To find which of 10 crystals of space group Pm that contain arsenic reaches a density of 3.8 g/cm³ within 0.1 g/cm³, the candidates are calculated one after another with VASP at the r2SCAN level. The mean atomic mass of every candidate is already known and is listed in the following table.

| candidate | mean atomic mass (u) |
|---|---|
| Na6Mn2AsPC2O14 | 23.1 |
| Ga4AsP3 | 55.8 |
| Al2In2Sb3As | 90.5 |
| Al4AsP3 | 34.5 |
| Al8SbAs7 | 53.9 |
| Al3InAs3P | 56.4 |
| GaIn3As3P | 83.7 |
| Al6As4PN | 42.2 |
| In4AsP3 | 78.4 |
| TaNbAs2 | 105.9 |

Earlier results for crystals of space group Pm that contain arsenic point to a common trend: where the mean atomic mass is higher, the density is mostly higher as well. This relation guided the choice of candidates. In4AsP3 is taken as the first candidate and yields 4.9 g/cm³. Because the last value is too high, Al3InAs3P is chosen next for its lower mean atomic mass of 56.4 u, yielding 4.0 g/cm³. A straight line through the last two points indicates a mean atomic mass of about 51.5 u, and Al8SbAs7, whose mean atomic mass of 53.9 u is the nearest among the rest, returns 3.8 g/cm³. This crystal is therefore the one that was sought, and the search ended there.